Which share of Ir replaced by Co gives IrSi (Pnma) a mean nearest-neighbour distance of 2.3236 Å, within 0.0070 Å? Runs with PBE+rVV10L in VASP are used to find it. Runs are available only at 0, 25, 50 and 100 %.

Run one is at 0 % and gives 2.4240 Å.

The starting setting was the most extreme one available. Its value exceeded the target. Settings on the far side do not exist, so the search moved the other way. With 25 %, the value is 2.3688 Å.

The last two runs, joined by a straight line, point to about 45 %. The next run is at 50 %, the nearest setting. It gives 2.3285 Å.

No further runs are needed. The tolerance is met.